For FePd (R-3m), we are looking for the biaxial strain in the (10-10) plane that gives a density of 9.883 g/cm³ within 0.010 g/cm³. Each run is a PBE calculation in VASP 6.6.1. We can carry out the calculations at -3, -2, -1 and 0 %, and at no other settings.

We started at -1 % and got 9.785 g/cm³. So far the result is too low. Since stretching a crystal usually lowers its density, we moved to -2 % next, and that gave 9.880 g/cm³. We are now within the tolerance of the target, so no further runs are needed. In total the search took two runs.